Selecting from crystals that contain silicon by effective hole mass

The question is which of 10 crystals that contain silicon reaches an effective hole mass of 2.7 mₑ, with a tolerance of 0.1 mₑ. Candidates are calculated individually with PBEsol+D3(BJ) in GPAW 26.7.0. The crystal structures were relaxed with PBEsol before these calculations.

For each candidate, the minimum direct gap from earlier calculations is given below.

| candidate | minimum direct gap (eV) |
|---|---|
| SiGeSn2O8 (Cmm2) | 1.4 |
| CdSiAs2 (I-42d) | 0.6 |
| Si2CO6 (C2) | 6.3 |
| ZnSiN2 (R-3m) | 2.8 |
| SiC (zinc blende) | 4.5 |
| ZnSiN2 (P3m1) | 0.7 |
| Si3SnO8 (P2/m) | 3.0 |
| SiO2 (P4_12_12) | 5.6 |
| SnSiO4 (Cmmm) | 2.1 |
| ZnSiAs2 (I-42d) | 1.0 |

Earlier results for crystals that contain silicon show that those with a larger minimum direct gap mostly have a larger effective hole mass. This guides the choice of the next candidate.

Starting with ZnSiN2 (R-3m), the result is 0.7 mₑ. The value falls short of the target, so the search moves to a larger minimum direct gap. Si2CO6, at 6.3 eV, gives 2.7 mₑ. This crystal is the one that was looked for, and the search ends here.